The question is which biaxial strain in the (0001) plane brings the volume per atom of WMoSe2S2 (P3m1) to 18.8 Å³, within 0.1 Å³. Calculations with PBE+D3(BJ) in the unnamed code answer it. Runs are possible only at -2, -1, 0, +1 and +2 %.

The search starts at 0 %. The result is 18.5 Å³. So far the result is too low. Since stretching a crystal usually gives it more volume, the next setting is +1 %. It gave 18.8 Å³. The result lies within the tolerance. No further runs are needed.